## Finding the biaxial strain in the (100) plane that gives SnO2 (rutile) the band gap we want

Which biaxial strain in the (100) plane gives SnO2 (rutile) a band gap of 0.97 eV, to within 0.01 eV? We find out by calculating with PBEsol in VASP 6.6.1. The settings we can actually compute are -0.75, 0, +0.75 and +1.5 %, and that is the full list.

The first run, at 0 %, gives 0.88 eV.

That lands below the target. To see which way to go, we run a second time at -0.75 % and get 0.96 eV. That is within the tolerance, so we stop here after two runs.